At which pressure does the lattice parameter c of Mg4GaCuO6 (P2/m) come to 7.383 Å, within 0.008 Å? This was determined from SevenNet-l3i5 calculations in SevenNet 0.13.0. Only a fixed set of settings can be used for the runs, namely 0, 2, 4 and 8 GPa.

The first run, at 0 GPa, gives 7.405 Å. The value so far is too high. Since pressure usually shortens the lattice parameters, the next run uses 2 GPa, which gives 7.366 Å. Between the adjacent settings 0 GPa and 2 GPa, the result passes through the target of 7.383 Å, but both values miss it by more than the tolerance. The best available setting is therefore 2 GPa, with 7.366 Å. A linear estimate puts the crossing at about 1.1 GPa.